This record covers a search among 9 crystals of space group Pm for a band gap of 0.43 eV within 0.02 eV. The band gap of each candidate was calculated individually, using rVV10 in Quantum ESPRESSO. The mean nearest-neighbour distance of each candidate was already known from earlier calculations and is listed below.

| candidate | mean nearest-neighbour distance (Å) |
|---|---|
| Ge2Sn2TeSe2S | 2.6894 |
| SnPb3Te2Se2 | 3.0694 |
| In2Bi2Te3S3 | 2.8062 |
| Ge3SnTe2Se2 | 2.7439 |
| Cd3SnTe2Se2 | 2.9160 |
| In2Bi2Te5S | 2.9410 |
| InBiTeS2 | 2.7660 |
| Pb4SO3 | 2.3273 |
| Pb4S3O | 2.6718 |

Previous results for crystals of space group Pm had shown that a larger mean nearest-neighbour distance was mostly accompanied by a smaller band gap, and the next pick was based on this. Run one was done for In2Bi2Te5S and gave 0.00 eV. Since the value fell short of the target, Ge2Sn2TeSe2S was chosen for its smaller mean nearest-neighbour distance of 2.6894 Å. The result was 0.44 eV. This crystal matched the requirement, and the search ended after two runs.